At what share of Y replaced by Hf would the transverse speed of sound of YB2 (P6/mmm) reach 5.22 km/s, within 0.05 km/s? Calculations with PET-OMAD-S in UPET were used to find out. Only a fixed set of settings was available for the simulations: 0, 33.3, 66.7 and 100 %.

The search began at 100 %, which gave 4.28 km/s. Since the first run, at one end of the settings, had landed too low, the remaining candidates all lay on one side of it. The calculation at 33.3 % followed and returned 4.92 km/s. The last two runs, joined by a straight line, pointed to roughly 2 %. At 0 %, the closest setting on offer, the result was 5.19 km/s. With that, the target of 5.22 km/s was met, and the search stopped.